**Tuning the transverse speed of sound of MgZn4O5 (Cm) by share of Zn replaced by Cd**

We want the share of Zn replaced by Cd that brings the transverse speed of sound of MgZn4O5 (Cm) to 2.36 km/s, give or take 0.04 km/s. Calculations with SevenNet-0, run in SevenNet, are used to find it. The set-up allows 0, 25, 50, 75 and 100 % only, so any answer has to come from one of these.

A first calculation at 0 % comes out at 2.82 km/s. As the opening run used the end-most setting and the result was too high, the search can only go one way from here. 50 % gave 2.37 km/s. That is within the tolerance of the target, so the search stops here after two runs.